Finding a crystal with a target effective electron mass among crystals of space group Pm

Our target is an effective electron mass of 0.348 mₑ, with a tolerance of 0.009 mₑ, somewhere among 11 crystals of space group Pm. We calculate the candidates one by one with PBEsol in VASP.

The following table gives the band gap for each candidate, as obtained in earlier calculations.

\begin{tabular}{lr}
\hline
candidate & band gap (eV) \\
\hline
GaAl3N4 & 3.45 \\
YAl2BN4 & 1.96 \\
TaNbBi2O8 & 2.07 \\
Ag3AuHg4Te4I4 & 0.83 \\
Mg2Zn3Cd3O8 & 0.50 \\
Zn3CdSeS3 & 1.50 \\
Li4H8I2BrClO4 & 4.00 \\
YAl2GaN4 & 2.07 \\
Mg2Cd2TeSeS2 & 0.85 \\
Mg2Sn2SeS3 & 0.34 \\
GePbTe2 & 0.58 \\
\hline
\end{tabular}

For crystals of space group Pm, earlier results suggest that the effective electron mass is mostly larger when the band gap is larger. The choice of candidates follows this trend.

The search begins with YAl2GaN4, whose effective electron mass is 0.262 mₑ.

Since the value is too low, we pick GaAl3N4, whose band gap is larger at 3.45 eV. The calculation gives 0.273 mₑ.

Too low, so we choose a larger band gap. The next candidate is Li4H8I2BrClO4 (4.00 eV), which gives 0.356 mₑ.

This crystal therefore meets the target of 0.348 mₑ, and the search is complete after three runs.